A crystal with the target volume per atom among crystals with the zinc-blende structure

I looked for a crystal among 14 crystals with the zinc-blende structure whose volume per atom is 21.283 Å³, allowing 0.900 Å³ either way, using SevenNet-0+D3(BJ) in SevenNet on one candidate at a time.

Each candidate is listed with its mean atomic mass, known beforehand.

| candidate | mean atomic mass (u) |
|---|---|
| GaP | 50 |
| HgTe | 164 |
| GaAs | 72 |
| MgO | 20 |
| LiI | 67 |
| GaN | 42 |
| HgS | 116 |
| AuI | 162 |
| BeTe | 68 |
| GaSb | 96 |
| BeS | 21 |
| SiC | 20 |
| ZnSe | 72 |
| CuI | 95 |

Among crystals with the zinc-blende structure, a higher mean atomic mass has mostly gone with a larger volume per atom in earlier results, so I let that guide which candidate to try. Starting with SiC, I obtain a volume per atom of 10.265 Å³. That is too low, so I take a crystal with a higher mean atomic mass: CuI, with 95 u. It gives 26.439 Å³. That is too high, so I take a crystal with a lower mean atomic mass: BeTe, with 68 u. It gives 21.816 Å³. That matches the target of 21.283 Å³, so the search ends here after three runs.